### Strain normal to the plane of SiGe2SnO8 (Pm) and the biaxial strain in the (001) plane required for a given value

At what biaxial strain in the (001) plane does the strain normal to the plane of SiGe2SnO8 (Pm) reach -0.6 %, within 0.1 %? Calculations with PBEsol in GPAW are used to answer this. Calculations are available at the following settings only: -1, -0.5, +0.5 and +1 %.

The initial run is made at -1 % and gives 1.2 %.

Given that a crystal that is stretched in a plane usually gets thinner across it, a value that is too high points towards +0.5 %. The run at that setting gives -0.6 %.

The search concludes at +0.5 %, where the value of -0.6 % satisfies the target of -0.6 %, after two runs.